### Locating a target band gap among crystals of space group Amm2 that contain oxygen

Which of 15 crystals of space group Amm2 that contain oxygen has a band gap of 3.7 eV, within 0.1 eV? We answer this by calculating candidates one by one with PBE in VASP. We begin from the formation energy of each candidate, known from earlier calculations and shown in the table below.

| candidate | formation energy (eV/atom) |
|---|---|
| GeSiO3 | -1.8664 |
| Ba2CaHf3O9 | -3.3414 |
| KTaO3 | -2.6746 |
| Na12In2CuAgO8 | -1.0682 |
| Zn4SeO3 | -1.0928 |
| ReMoTeO9 | -1.3772 |
| IrMoO5 | -1.3033 |
| Sr2Zr2Se5O | -1.7443 |
| KLuSn2O6 | -2.0231 |
| CsLaZrHfO6 | -3.1921 |
| RuWO5 | -1.5806 |
| NbGeO3 | -1.8346 |
| TaPb2BiO6 | -1.7089 |
| MgZnSn4O10 | -1.7108 |
| NbVTl6O8 | -1.5580 |

Since earlier results for crystals of space group Amm2 that contain oxygen show that a higher formation energy mostly goes with a smaller band gap, this trend serves as a guide in the search.

1. The search opens with MgZnSn4O10, whose band gap is 1.2 eV.
2. Since the result is too low, we move to CsLaZrHfO6, whose formation energy of -3.1921 eV/atom is lower. Its result is 3.1 eV.
3. Being below the target, this points to a lower formation energy, so we try Ba2CaHf3O9 at -3.3414 eV/atom. It yields 3.7 eV.

That settles the search: this crystal is the one that was looked for.